Finding the wanted substitution energy among lead-doped crystals

The question is which of 11 lead-doped crystals has a substitution energy of 6.4 eV, within 0.2 eV. I calculate the substitution energy with rVV10 in the unnamed plane-wave code, one candidate at a time.

Here is the change in volume per atom for each candidate, as known from earlier calculations.

```
candidate    crystal structure                      defect  change in volume (%)
HgSe                    P3_221  Pb-doped, cell of 24 atoms                  0.53
WS2                   P6_3/mmc  Pb-doped, cell of 24 atoms                  5.27
TiSe2                CdI2 type  Pb-doped, cell of 27 atoms                  3.88
Bi4Se3S3                    Pm  Pb-doped, cell of 40 atoms                  0.20
TaMnTe2Se2               P-6m2  Pb-doped, cell of 24 atoms                  4.75
GeSb2Te2Se2                R3m  Pb-doped, cell of 28 atoms                 −0.08
Sb2Te2Se                  R-3m  Pb-doped, cell of 35 atoms                  0.30
Sb2S3                     Pnma  Pb-doped, cell of 40 atoms                  0.12
Sb2TeSe2                   R3m  Pb-doped, cell of 35 atoms                  0.52
HfIn2Se3                P2_1/m  Pb-doped, cell of 24 atoms                 −0.08
GaIn3Se3S                 P3m1  Pb-doped, cell of 32 atoms                  2.37
```

I let earlier results for lead-doped crystals guide the choice. In those, the substitution energy is mostly higher where the change in volume per atom is larger.

The first candidate is Pb-doped HfIn2Se3, with a substitution energy of 0.5 eV. The value is too low. Next is Pb-doped WS2, with a larger change in volume per atom of 5.27 %, and it gives 6.3 eV. That is within the tolerance, so this is the crystal the search was for.